# Screening crystals of four elements for a chosen minimum direct gap

Let's find a crystal among 12 crystals of four elements whose minimum direct gap is 6.3 eV, within 0.1 eV. We run GPAW 26.7.0 with HSE06@PBE on one candidate at a time. Before any of this, the structures had already been relaxed with PBE. To guide the choice we have the mean atomic mass for all candidates, as listed here.

| candidate | structure | mean atomic mass (u) |
|---|---|---|
| Mg3Cd3SeS5 | P3m1 | 54 |
| SrHfAl2O6 | P4/mmm | 42 |
| CsZr2BiO6 | P4/mmm | 62 |
| CaZr2SnO6 | P4/mmm | 44 |
| Cs2TlBiBr6 | Fm-3m | 116 |
| ZrSiSn2O8 | C2/m | 40 |
| Na2Tl2PBr | P4mm | 94 |
| SrAl2SnO6 | P-3m1 | 36 |
| Mg3PbTe2Se2 | Pm | 87 |
| RbAlSiO4 | P6_3 | 29 |
| Pb4BiSb3O14 | R-3m | 74 |
| Ge6Te3Se2S | C2 | 84 |

To choose the next candidate, we lean on earlier results for crystals of four elements, which show that those with a higher mean atomic mass mostly have a smaller minimum direct gap. We begin with CsZr2BiO6. The calculation gives 4.0 eV. This is below the target. The next crystal is RbAlSiO4, whose mean atomic mass of 29 u is lower. It gives 6.3 eV. This is the crystal we were looking for, so the search ends here.